I wanted to find which of 12 crystals that contain zirconium has a mean nearest-neighbour distance of 1.701 Å, within 0.050 Å, calculating the mean nearest-neighbour distance for one candidate at a time with PBE in VASP 6.6.1. I list the candidates with their mean atomic mass, which was available before the search.

<table>
<tr><th>candidate</th><th>structure</th><th>mean atomic mass (u)</th></tr>
<tr><td>ZrNbSnS6</td><td>P3m1</td><td>55.02</td></tr>
<tr><td>MgZr4AlC2</td><td>P-6m2</td><td>55.03</td></tr>
<tr><td>Zr4HfTaNbN7</td><td>Cm</td><td>65.38</td></tr>
<tr><td>ZrVC2</td><td>C2/m</td><td>41.55</td></tr>
<tr><td>Zr2Cu</td><td>I4/mmm</td><td>82.00</td></tr>
<tr><td>ZrTiSi2N4O2</td><td>P1</td><td>28.33</td></tr>
<tr><td>Sr2ZrNbO6</td><td>P4/mmm</td><td>45.54</td></tr>
<tr><td>ZrMnB2O6</td><td>R-3</td><td>26.38</td></tr>
<tr><td>YZr</td><td>WC type</td><td>90.06</td></tr>
<tr><td>Zr2Nb4C3</td><td>P-3m1</td><td>65.57</td></tr>
<tr><td>ZrSiN2O</td><td>Cm</td><td>32.66</td></tr>
<tr><td>ZrHf2MoO8</td><td>P2</td><td>56.01</td></tr>
</table>

To choose among the candidates, I rely on earlier results for crystals that contain zirconium, which show that those with a higher mean atomic mass mostly have a larger mean nearest-neighbour distance.

1. Starting candidate: ZrNbSnS6, result 2.557 Å.
2. To bring the value down, I picked ZrMnB2O6, with a lower mean atomic mass (26.38 u), and got 1.546 Å.
3. By a linear estimate from the last two results, the target corresponds to a mean atomic mass near 30.77 u. The closest candidate left is ZrSiN2O, at 32.66 u. It gave 1.787 Å.
4. Linear estimate: mean atomic mass of about 30.42 u. Nearest remaining candidate: ZrTiSi2N4O2, 28.33 u. Result: 1.726 Å.

This is the crystal the search was meant to find, and no further candidates need checking.